Using UPET with PET-OMat-S, I looked for the pressure at which the lattice parameter c of Si6Sn5 (C2/c) came to 11.633 Å, allowing a deviation of 0.030 Å. The calculations could only be run at 0, 2, 4, 6 and 8 GPa.

My first run was at 0 GPa. It gave 12.150 Å. The result so far was too high, and pressure usually shortens the lattice parameters. That pointed to 4 GPa as the next setting, which gave 11.855 Å. The step was in the right direction but too small. Going further to 6 GPa gave 11.731 Å. A linear estimate from the previous two points gave about 7.6 GPa. I ran the nearest available setting, 8 GPa, which gave 11.624 Å. Since that was close enough to 11.633 Å, no further runs were needed.